## A worked example: share of K replaced by Rb and the transverse speed of sound of KI (rock salt)

Our question: at what share of K replaced by Rb does the transverse speed of sound of KI (rock salt) reach 1.33 km/s, within 0.01 km/s? We answer it with PBEsol calculations in VASP. The answer must come from the settings we can actually run. Those are 0, 25, 75 and 100 %, and only those.

First try: 100 %. This gives 1.20 km/s.

The first run sat at the edge of the available settings. Its result was too low, so every remaining candidate lies on one side. We try 25 % and get 1.33 km/s.

That is within the tolerance, so the search ends.